# Tuning the band gap of Ca3LiMgB3N6 (R-3m) by biaxial strain in the (0001) plane

For Ca3LiMgB3N6 (R-3m), which biaxial strain in the (0001) plane gives a band gap of 2.476 eV, within 0.007 eV? Each run is an r2SCAN+D3(BJ)-ATM calculation in the unnamed code. The atomic positions and cells were relaxed with r2SCAN before this step. Only the following settings are available: 0, +1.2, +2.4 and +3.6 %.

Start at 0 %. Result: 2.619 eV. A value that is too high at an end setting leaves one direction open. The search takes that direction. +2.4 % gives 2.531 eV. From the last two runs, a straight line puts the target at about +3.9 %. At +3.6 % the value is 2.478 eV. That meets the tolerance, and the search stops after three runs.